## Finding the biaxial strain in the (0001) plane that gives BiTeCl (P6_3mc) its wanted minimum direct gap

At which biaxial strain in the (0001) plane does the minimum direct gap of BiTeCl (P6_3mc) reach 1.113 eV, within 0.010 eV? Calculations with PBE+D3 in Quantum ESPRESSO answer this. We use crystal structures that PBE+D3(BJ) relaxed beforehand. The available runs use -0.8, 0, +0.8 and +1.6 %, and nothing lies in between.

We start at 0 % and obtain 1.232 eV.

This is too high, and a single run does not show which way to go. A second run at -0.8 % gives 1.306 eV.

The last two runs, joined by a straight line, point to about +1.29 %. At +1.6 %, the nearest available setting, we find 1.111 eV.

The search ends here, since the result matches 1.113 eV within the tolerance.